The goal is a minimum direct gap of 4.65 eV for AlBN2 (P3m1), give or take 0.02 eV. The question is what strain along [0001] under uniaxial stress gets there. We use PBEsol calculations in Quantum ESPRESSO to find out. Runs were possible at a fixed set of settings only. These were -1.2, 0, +1.2 and +2.4 %.

The first run is at 0 %. It gives 4.99 eV. That is too high. One run does not show which way to go, so we try +2.4 %. It gives 4.65 eV. The value is within the tolerance. No further runs are needed.